The aim here is to find the strain along [11-20] under uniaxial stress at which AuSn (NiAs type) has a uniaxial stress of -0.3 GPa, to within 0.1 GPa. The runs were done with PBEsol in VASP. Bear in mind that we can only look at -2, -1, +1 and +2 %, since those are the settings for which runs can be done here.

At -2 %, the starting point, the result is -0.6 GPa.

The value so far is too low. Since more stretching needs more tensile stress, the next setting to try is -1 %, which gives -0.2 GPa. That meets the target within the tolerance, which ends the search after two runs.